Calculations with HSE06@PBE, run in GPAW 26.7.0, can tell us at which biaxial strain in the (001) plane the band gap of PtS (P4_2/mmc) comes to 1.615 eV, within a tolerance of 0.010 eV. Before these calculations, each structure was relaxed with another method, PBEsol. It helps to keep in mind that the calculations cover just -2, -1, 0, +1 and +2 %, and nothing beyond these settings.

A first calculation at +1 % yields 1.634 eV. Since the result lies above the target and one run says nothing about the trend, a second run follows at 0 %. The result is 1.581 eV. Two adjacent settings, 0 % and +1 %, produce results on opposite sides of 1.615 eV, but both are too far from it to count. The search therefore finds no suitable setting. The closest result belongs to +1 %, at 1.634 eV, and linear interpolation between the two puts the target near +0.6 %.